Searching crystals that contain beryllium for a target band gap

Among 9 crystals that contain beryllium, the aim is to find a crystal with a band gap of 2.0 eV, within 0.1 eV. The calculations use PBEsol in Quantum ESPRESSO and treat one candidate at a time.

The table below collects the mean nearest-neighbour distance of the candidates, as found in earlier calculations.

| candidate | structure | mean nearest-neighbour distance (Å) |
|---|---|---|
| BeCd3Te4 | P-43m | 2.60 |
| ZnBeSe2 | R3m | 2.28 |
| BeCdSe2 | P-4m2 | 2.36 |
| BeSe4S | I-4 | 2.27 |
| Zn2BeSeS2 | P3m1 | 2.23 |
| Na2BeO2 | I4/mmm | 1.80 |
| ZnBe2F6 | C222 | 1.59 |
| ZnBeHgTe3 | Cm | 2.53 |
| BeCdPb2As4 | I-42m | 2.41 |

Since earlier results for crystals that contain beryllium show that those with a larger mean nearest-neighbour distance mostly have a smaller band gap, the mean nearest-neighbour distance of each candidate offered a guide to where its band gap would lie.

BeSe4S is calculated first. Its band gap is 0.0 eV. This is too low, so a crystal with a smaller mean nearest-neighbour distance is next: Na2BeO2, whose mean nearest-neighbour distance is 1.80 Å. It gives 2.4 eV. With the value too high, a candidate with a larger mean nearest-neighbour distance follows. Zn2BeSeS2, whose mean nearest-neighbour distance is 2.23 Å, gives 1.9 eV. This matches the target of 2.0 eV, so the search stops with this crystal.